### Band gap of TaNbB2O8 (I-4m2) as a function of strain along [110] under uniaxial stress

Calculations with VASP 6.6.1 at the LDA level are used to find the strain along [110] under uniaxial stress at which TaNbB2O8 (I-4m2) has a band gap of 3.105 eV ± 0.006 eV. Runs exist for -1, 0, +1 and +2 % only. Other settings are not covered.

Run 1: +2 %, result 2.983 eV. 0 % is run second. The first run used an extreme setting and gave too low a value, which leaves only settings on one side. The value for 0 % is 3.079 eV.

Fitting a straight line to the last two results puts the target near −0.5 %. The run at −1 %, the closest available setting, gives 3.107 eV. This is within the tolerance, and the search ends.